# Finding the pressure that gives SrZr2PbO6 (Pmm2) a chosen band gap

The aim is to find the pressure at which SrZr2PbO6 (Pmm2) has a band gap of 3.34 eV, within 0.01 eV. The runs were made with PBE in SIESTA. For this question the available settings are 0, 2.5, 5 and 7.5 GPa. No other values can be computed.

Starting at 0 GPa, the calculation gives 3.29 eV. A result below the target from the first run, made at an extreme setting, leaves only one side of the range to explore. The search therefore moves to 2.5 GPa, where the value is 3.31 eV.

The last step went the right way but not far enough, so the next run is at 5 GPa, further on. It gives 3.34 eV. This is within the tolerance of the target, so the search ends after three runs.